Matching a wanted band gap within crystals that contain cadmium: a computational search

We search 10 crystals that contain cadmium for one with a band gap of 1.69 eV (to within 0.10 eV), calculating candidates one by one with GLLB-SC in GPAW. Before the calculations, the structures were relaxed using r2SCAN.

For all candidates, the mean atomic mass is known in advance:

| candidate | structure | mean atomic mass (u) |
|---|---|---|
| Zn2BeCdTe2Se2 | Cmm2 | 83.2 |
| CdSe | wurtzite | 95.7 |
| ZnCd5SeS5 | Cm | 72.2 |
| ZnCdSe2 | Pmc2_1 | 83.9 |
| Cd2HgSeS2 | Imm2 | 94.8 |
| Cd5HgS6 | Cm | 79.6 |
| CdPb3Te2S2 | R-3m | 131.7 |
| CdCN2 | R-3m | 38.1 |
| MgCd3Te2Se2 | P3m1 | 96.8 |
| KCdF3 | cubic perovskite | 41.7 |

We are guided by a trend from earlier results for crystals that contain cadmium: a higher mean atomic mass mostly comes with a smaller band gap.

Starting with Cd5HgS6, we obtain a band gap of 1.83 eV. The value is above the target. The next candidate should have a higher mean atomic mass. ZnCdSe2 has 83.9 u, and it gives 1.71 eV. This is the crystal we were after, which completes the search.